GaP (zinc blende): setting the Poisson's ratio through the choice of biaxial strain in the (001) plane

The question is at which biaxial strain in the (001) plane the Poisson's ratio of GaP (zinc blende) reaches 0.2486, within 0.0010. I approached it with PBEsol calculations in Quantum ESPRESSO 7.5. The available settings are limited to -1.5, -0.75, 0, +0.75 and +1.5 %, so the answer has to be taken from among these.

At 0 %, the calculation gives 0.2422.
The value is below the target. Since one point does not indicate the direction, I tried -0.75 % next, which gave 0.2490.
That is close enough to the target of 0.2486, and the search concludes after two runs.